## Tuning the band gap of GeSnSe2S2 (Pm) by strain along [001] under uniaxial stress

The aim is to find the strain along [001] under uniaxial stress that brings the band gap of GeSnSe2S2 (Pm) to 0.18 eV within 0.01 eV, using PBE+D3(BJ) calculations performed in GPAW. The available runs are restricted to the settings 0, +0.8, +1.6 and +2.4 %.

At 0 %, the first run yields 0.27 eV. Because the initial run was made at the extreme setting and its value was too high, the search could continue in one direction only. At +1.6 % the value is 0.21 eV. Drawing a straight line through the two most recent results gives about +2.40 % for the target. The run at +2.4 %, the nearest available setting, gives 0.18 eV. This lies within the tolerance, and the search is complete after three runs.